**Searching among crystals of space group Pmn2_1 for a wanted mean nearest-neighbour distance**

My aim was to find a crystal among 12 crystals of space group Pmn2_1 with a mean nearest-neighbour distance of 2.4048 Å, allowing a deviation of 0.0200 Å. Each candidate was calculated separately with PET-OMat-S in UPET.

The table below lists the mean atomic mass of each candidate, which was already known.

<table>
<tr><th>candidate</th><th>mean atomic mass (u)</th></tr>
<tr><td>In2TeS</td><td>97.32</td></tr>
<tr><td>InPt2As</td><td>144.98</td></tr>
<tr><td>ScNbSi2</td><td>48.51</td></tr>
<tr><td>Al2SbAs</td><td>62.66</td></tr>
<tr><td>NiPtGe</td><td>108.80</td></tr>
<tr><td>GeSnO4</td><td>42.56</td></tr>
<tr><td>Co2ReWP2</td><td>91.64</td></tr>
<tr><td>Si3Ge</td><td>39.22</td></tr>
<tr><td>Al2CoNi</td><td>42.90</td></tr>
<tr><td>MoGeO5</td><td>35.51</td></tr>
<tr><td>NbCo2ReP2</td><td>76.49</td></tr>
<tr><td>TiPtSiGe</td><td>85.92</td></tr>
</table>

Since earlier results for crystals of space group Pmn2_1 show that a higher mean atomic mass mostly means a larger mean nearest-neighbour distance, I used the mean atomic mass to decide where to look next.

1. For InPt2As, the first candidate, I got a mean nearest-neighbour distance of 2.5859 Å.
2. The value was too high. I therefore picked In2TeS, with a lower mean atomic mass of 97.32 u, and got 2.6455 Å.
3. For In2TeS, the value went in the wrong direction, which shows that the mean atomic mass alone does not decide the result. I kept on with the search. Because the result was too high, I looked for a lower mean atomic mass and chose Al2SbAs at 62.66 u. I got 2.5321 Å.
4. This was too high, so I chose a crystal with a lower mean atomic mass next: Al2CoNi, whose mean atomic mass is 42.90 u. It gave 2.4225 Å.

So this is the crystal I was searching for, and I stopped at this point.